A computational search of crystals of space group R3m that contain carbon for a specified longitudinal speed of sound

This search targets a longitudinal speed of sound of 5.0 km/s, within 0.1 km/s, among 8 crystals of space group R3m that contain carbon. Each candidate is calculated separately with PET-MAD-S 1.6 in UPET 0.3.1. Below, each candidate is given with its mean nearest-neighbour distance from prior calculations.

```json
[
  {"candidate": "HfTaSiC", "mean nearest-neighbour distance (Å)": 2.338},
  {"candidate": "TaSiC2", "mean nearest-neighbour distance (Å)": 1.952},
  {"candidate": "HfWSiC", "mean nearest-neighbour distance (Å)": 2.289},
  {"candidate": "Ge4Sn7C3", "mean nearest-neighbour distance (Å)": 2.382},
  {"candidate": "VSiC2", "mean nearest-neighbour distance (Å)": 1.905},
  {"candidate": "ZrHf2PC", "mean nearest-neighbour distance (Å)": 2.407},
  {"candidate": "ZrHf4CN4", "mean nearest-neighbour distance (Å)": 2.269},
  {"candidate": "NbSiC2", "mean nearest-neighbour distance (Å)": 1.957}
]
```

Among crystals of space group R3m that contain carbon, previous calculations indicate that those with a larger mean nearest-neighbour distance tend to have a lower longitudinal speed of sound. The search uses this trend. Starting with VSiC2, we obtain a longitudinal speed of sound of 9.5 km/s. The result exceeds the target. We turn to ZrHf2PC, whose mean nearest-neighbour distance is larger at 2.407 Å, and obtain 5.1 km/s. After two runs, this crystal is identified as the one sought.